## Target in-plane stress for ReO3 (ReO3 type): a search over the biaxial strain in the (001) plane

I looked for the biaxial strain in the (001) plane at which the in-plane stress of ReO3 (ReO3 type) reaches -9.39 GPa, within 2.00 GPa, by calculating it with PBEsol in the unnamed code. Only -2.4, -1.2, +1.2 and +2.4 % can be used as settings.

A first run at +2.4 % results in 14.73 GPa. The value so far is too high. Since more stretching needs more tensile stress, I moved to +1.2 %, which gave 7.93 GPa. A linear estimate from the last two points gives about -1.9 %, so I chose the nearest available setting, -2.4 %. This yields -19.83 GPa. Drawing a straight line through the two most recent results puts the target at roughly -1.0 %. The nearest setting I can use is -1.2 %. It gives -9.20 GPa. The value is within the tolerance, so the search was complete after four runs.